Search among 13 crystals of four elements for a band gap of 5.69 eV, tolerance 0.20 eV. Method: PBE0 in the unnamed code, one candidate per run. The input structures had already been relaxed using r2SCAN. The search starts from the known mean atomic mass of each crystal, listed here.

| candidate | structure | mean atomic mass (u) |
|---|---|---|
| Mg3AlGaO6 | R3m | 24.15 |
| YSc2GaN4 | I4/mmm | 38.07 |
| NbGa2SbO8 | Cm | 40.18 |
| Sc4AlInN6 | C2/m | 33.81 |
| Ga2InAg3S6 | C2/m | 64.19 |
| Zn2CdSe2S | P3m1 | 72.20 |
| Li4ZrCO6 | C2 | 18.92 |
| Hf2TiVO8 | Cm | 48.65 |
| CdHgSeS | Pmm2 | 106.01 |
| Ba3Ti2SnO9 | Cmmm | 51.36 |
| In5AsP3N | Imm2 | 75.60 |
| ZrTiAl4O10 | Amm2 | 25.44 |
| Zn6Te3Se2S | P3m1 | 80.42 |

In earlier results for crystals of four elements, mean atomic mass and band gap mostly move in opposite directions. A higher mean atomic mass points to a smaller band gap. The next candidate is picked on that basis.

Start: Sc4AlInN6, with a band gap of 2.69 eV. Below target. Next candidate: Li4ZrCO6, whose mean atomic mass is lower at 18.92 u. Result: 6.99 eV. By a straight line through the last two results, the target lies near 23.42 u in mean atomic mass. Mg3AlGaO6 is closest at 24.15 u. It gives 5.55 eV. The target was 5.69 eV. This crystal meets it, so the search stops.